Using PBE+U in VASP, candidates from 12 crystals of space group Cmce are calculated one after another until one has a formation energy of -1.90 eV/atom, within 0.09 eV/atom. Earlier calculations give the following volume per atom for the candidates.

```
candidate	volume per atom (Å³)
Ba4Cr2O7	16.8
KBaNiO3	17.8
Ba2Eu2As2O	30.9
CsCoO2	20.0
Eu3AlBi3	36.1
Ca4Cr2O7	13.0
Sr4Cr2O7	14.8
Cs2MnO3	23.1
Gd2Cd3Bi4	29.4
Gd2Al3Ge4	19.9
Ba3Cr2O7	14.1
SrEu2AlP3	26.4
```

Earlier results for crystals of space group Cmce show that those with a larger volume per atom mostly have a higher formation energy. This guides the choice here.

Eu3AlBi3 is run first and yields -0.70 eV/atom.

Too high. Next comes SrEu2AlP3, with a smaller volume per atom of 26.4 Å³, giving -1.07 eV/atom.

The result exceeds the target, so the search moves to a smaller volume per atom: Gd2Al3Ge4 (19.9 Å³) yields -0.43 eV/atom.

Gd2Al3Ge4 goes the wrong way despite its volume per atom. Other factors count too, and the search continues. As the result is too high, Ca4Cr2O7 was taken next because of its smaller volume per atom, 13.0 Å³, and it gives -2.87 eV/atom.

Joining the last two results by a straight line points to a volume per atom of about 15.7 Å³. Among the rest, Sr4Cr2O7, at 14.8 Å³, is closest. Its result is -2.79 eV/atom.

Too low, so next is KBaNiO3, with its larger volume per atom (17.8 Å³). It comes out at -1.87 eV/atom.

The match to -1.90 eV/atom identifies this crystal as the one sought. Six runs were made in all.